# The density of states near the Fermi level of crystals of space group Imm2: finding a suitable crystal

Which of 11 crystals of space group Imm2 has a density of states near the Fermi level of 0.19 states/eV per atom, within 0.01 states/eV per atom? To answer this, we calculate the density of states near the Fermi level of one candidate after another with PBEsol in SIESTA 5.4.2. The table below lists the volume per atom of the candidates, as obtained in earlier calculations.

| candidate | volume per atom (Å³) |
|---|---|
| GeSnPb | 33.3 |
| Hg2SnTeSe2 | 25.4 |
| Zn2SnTeSe2 | 22.7 |
| SiGeSn | 25.7 |
| Ge3Sn4Pb3 | 33.6 |
| Zr3Ge4Sn2C | 25.4 |
| Ta3WN2 | 12.7 |
| HfTi2CN2 | 10.4 |
| Cd2SnTeSe2 | 25.4 |
| Al2In2Sb3As | 24.6 |
| Ge4Sn2Pb3C | 28.1 |

The choice is guided by a tendency seen in earlier results for crystals of space group Imm2: a larger volume per atom mostly goes with a lower density of states near the Fermi level.

For Zr3Ge4Sn2C, the first candidate, the density of states near the Fermi level is found to be 0.29 states/eV per atom. The value lies above the target, which points to a crystal with a larger volume per atom. For GeSnPb, with 33.3 Å³, the result is 0.15 states/eV per atom. The value lies below the target, which points to a crystal with a smaller volume per atom. For Ge4Sn2Pb3C, with 28.1 Å³, the result is 0.18 states/eV per atom. The result matches the target of 0.19 states/eV per atom within the tolerance, so this is the crystal we were looking for.